Which of 10 crystals of space group R-3m has a minimum optical phonon frequency of 104 cm⁻¹, within 5 cm⁻¹? The minimum optical phonon frequency is calculated for one candidate at a time with rev-vdW-DF2 in CP2K. Each candidate's mean nearest-neighbour distance is already available from earlier calculations, as shown here.

```
candidate  mean nearest-neighbour distance (Å)
LuAgO2                                    2.12
Bi2TeS2                                   2.90
ScGaN2                                    2.18
YAlN2                                     2.22
CaHfAs2                                   2.79
ScAlN2                                    2.12
GaAlN2                                    2.07
YGaN2                                     2.28
ScInN2                                    2.28
Hf3TiTe8                                  2.85
```

Among crystals of space group R-3m, a larger mean nearest-neighbour distance has mostly gone with a lower minimum optical phonon frequency in earlier results, and the search uses this. The first calculation, for Bi2TeS2, gives a minimum optical phonon frequency of 46 cm⁻¹. To raise the value, the next choice has a smaller mean nearest-neighbour distance: CaHfAs2, with 2.79 Å, giving 107 cm⁻¹. This is the crystal the search was looking for. It took two runs.